A target mean nearest-neighbour distance among crystals of three elements

Which of 13 crystals of three elements has a mean nearest-neighbour distance of 2.581 Å, within 0.040 Å? To find out, I calculated the mean nearest-neighbour distance with MACE-MPA-0 in MACE for one candidate after another.

The mean atomic mass of each candidate was already known. I list it below.

```
candidate          mean atomic mass (u)
Ga3InO6 (R32)                        42
AlGa2Sb3 (P3m1)                      89
InAg7O4 (C2/m)                       78
MnCoP (P-62m)                        48
CrFeB8 (P2/m)                        19
Hf2VNi (P4/mmm)                     117
NaTi2O3 (P-3m1)                      28
Cs4SeS (R-3m)                       107
Mg3BN3 (P4/mmm)                      18
SmRu3Si2 (P6/mmm)                    85
HfReSi (P-62m)                      131
Cd2TeSe (R3m)                       108
Al7GaN8 (P4/mmm)                     23
```

I chose candidates using a trend from earlier results for crystals of three elements. Within this group, a higher mean atomic mass is mostly accompanied by a larger mean nearest-neighbour distance.

First I calculated Cd2TeSe and got 2.746 Å. That is too high, so I moved to a crystal with a lower mean atomic mass: AlGa2Sb3, at 89 u. It gave 2.683 Å. Following a straight line through the last two results leads to a mean atomic mass of about 58 u. I ran MnCoP, the nearest remaining candidate at 48 u, and obtained 2.253 Å. A straight line through the last two results puts the target at a mean atomic mass of about 79 u. Of the candidates left, InAg7O4 comes nearest with 78 u, and it gave 2.106 Å. With InAg7O4 the value moved away from the target, which the rule of thumb did not predict. The mean atomic mass is not the whole story, and I continued. To bring the value up, I turned to a crystal with a higher mean atomic mass. That was SmRu3Si2, at 85 u, which gave 2.559 Å. Since this result is within the tolerance, I stopped here. This is the crystal the search was for.